Among 10 crystals of space group Immm, we look for one with a formation energy of -1.605 eV/atom, within 0.070 eV/atom. The formation energy is calculated with MACE-MPA-0 in MACE 0.3.16 for one candidate after another.

For each candidate, the table lists the mean nearest-neighbour distance from earlier calculations.

```
candidate   mean nearest-neighbour distance (Å)
Ta2VC3                                     2.16
Sr2CuS3                                    2.55
CuPb2O3                                    2.19
NaLi5MnCl8                                 2.58
HgPb2TeSe2                                 3.03
TaNbRu2O8                                  2.02
HfGe3O8                                    1.92
Sc4Al3N7                                   2.13
TiSi2GeO8                                  1.83
Co2Ni3Si10                                 2.32
```

To choose the next candidate, we use a trend seen in earlier results for crystals of space group Immm: where the mean nearest-neighbour distance is larger, the formation energy is mostly higher as well.

1. First we calculate TiSi2GeO8 and find -2.593 eV/atom.
2. This is too low, so we turn to a crystal with a larger mean nearest-neighbour distance: Co2Ni3Si10, whose mean nearest-neighbour distance is 2.32 Å. It gives -0.432 eV/atom.
3. A linear estimate from the last two results points to a mean nearest-neighbour distance of about 2.05 Å. Of those left, TaNbRu2O8 is nearest at 2.02 Å. It gives -1.975 eV/atom.
4. The last two results, joined by a straight line, reach the target at a mean nearest-neighbour distance of roughly 2.09 Å. Sc4Al3N7, with 2.13 Å, is the nearest candidate left, and its result is -1.575 eV/atom.

The search is finished, since this crystal comes close enough to -1.605 eV/atom. It took four runs.